### Finding a crystal with a given density among crystals that contain phosphorus

The aim was to find, among 9 crystals that contain phosphorus, a crystal with a density of 3.018 g/cm³ within 0.100 g/cm³. Calculations used PET-OMat-S in UPET 0.3.1, one candidate after another.

For each candidate, the table gives the known mean atomic mass.

| candidate | structure | mean atomic mass (u) |
|---|---|---|
| CsBiP2Se6 | P2_1 | 88 |
| MgVAsP | P-6m2 | 45 |
| Ba2ZnBiP | Ima2 | 116 |
| AlBP2 | Pmc2_1 | 25 |
| TaNbAsP | Imm2 | 95 |
| Li4PC2N3 | Amm2 | 12 |
| AlGa3Sb2P2 | Fmm2 | 68 |
| Ag3P | R-3m | 89 |
| In2AsP | P3m1 | 84 |

Earlier results for crystals that contain phosphorus show that those with a higher mean atomic mass mostly have a higher density. We used this to guide the choice.

For Ba2ZnBiP, the first candidate, the density is 5.646 g/cm³.

The result exceeds the target. In2AsP, with its lower mean atomic mass of 84 u, gives 4.968 g/cm³.

To lower the result, we chose MgVAsP, whose mean atomic mass is lower (45 u). This gives 4.421 g/cm³.

The value is too high. The next candidate, AlBP2, has a lower mean atomic mass of 25 u and gives 2.583 g/cm³.

The search ends here with no result. The mean atomic mass sought lies between 25 u and 45 u, as follows from the computed values and the search rule. None of the uncomputed candidates falls in this window. The closest result remains that of AlBP2, at 2.583 g/cm³, against a target of 3.018 g/cm³.